The question is at which biaxial strain in the (0001) plane the volume per atom of ScGaN2 (R-3m) reaches 10.41 Å³, within 0.02 Å³. We answer it with PBEsol calculations in Quantum ESPRESSO 7.5. The available runs are at -1, 0, +1 and +2 % only.

The first calculation is at -1 %, and it gives 10.11 Å³. We are too low at the moment. We know that stretching a crystal usually gives it more volume. That points to +1 %, which gives 10.42 Å³. The result matches 10.41 Å³ within the tolerance, which ends the search after two runs. Exactly 10.41 Å³ lies, by interpolation, at about +0.94 %.